This search looks for the thickness of a film with (10-10) faces at which the mean nearest-neighbour distance of Ti2O (CdI2 type) equals 2.111 Å, to within 0.003 Å. All runs are done with MACE-MPA-0 in MACE. The search is limited to the settings 5.2, 7.7, 10.3 and 12.9 Å, since runs are possible there and nowhere else.

The search starts at 7.7 Å. The result is 2.088 Å.

The result is too low, but a single run does not show the direction. The next run, at 10.3 Å, gives 2.104 Å.

The last step went the right way but not far enough. The next run, further on at 12.9 Å, gives 2.112 Å.

This result is close enough to the target, so no further run is needed.